This section describes a search among 8 films with (11-20) faces for a surface energy of 0.52 J/m² (tolerance 0.04 J/m²). Candidates were calculated sequentially with PET-OMat-S+D3(BJ) in UPET 0.3.1.

For reference, the values of mean nearest-neighbour distance obtained in earlier calculations are summarised below for all candidates.

| candidate | crystal structure | film | mean nearest-neighbour distance (Å) |
|---|---|---|---|
| InSb(11-20) | wurtzite | 7.0 Å | 2.8436 |
| GaAlN2(11-20) | P3m1 | 4.8 Å | 1.8475 |
| Zn4SeS3(11-20) | P3m1 | 5.7 Å | 2.3026 |
| ZnCdSe2(11-20) | R3m | 8.4 Å | 2.4768 |
| NaCoO2(11-20) | R-3m | 8.7 Å | 1.9953 |
| Al2Ga2InSb5(11-20) | R3m | 8.8 Å | 2.6803 |
| Ba2SO(11-20) | R-3m | 4.1 Å | 2.5955 |
| LiScS2(11-20) | R-3m | 3.7 Å | 2.3874 |

For films with (11-20) faces, earlier calculations indicate that the surface energy is mostly lower where the mean nearest-neighbour distance is larger. This relation informed the order in which candidates were examined.

For Al2Ga2InSb5(11-20), taken first, the result is 0.64 J/m².

As the result exceeds the target, we turned to InSb(11-20), whose mean nearest-neighbour distance is larger (2.8436 Å). The calculated value is 0.50 J/m².

Its value matches the target of 0.52 J/m² within the tolerance, so this is the crystal being looked for.